**Finding the biaxial strain in the (0001) plane that gives YSc (WC type) its wanted maximum zone-centre phonon frequency without LO shift**

Calculations with PBE in CP2K tell us at which biaxial strain in the (0001) plane the maximum zone-centre phonon frequency without LO shift of YSc (WC type) equals 182 cm⁻¹ within 1 cm⁻¹. The available runs use -2.4, -1.2, 0, +1.2 and +2.4 %, and nothing lies in between.

At 0 %, the first calculation yields 187 cm⁻¹.

The result lies above the target, and one run leaves the direction open. We therefore calculate at -1.2 % and find 182 cm⁻¹.

This lies within the tolerance, so the search stops after two runs.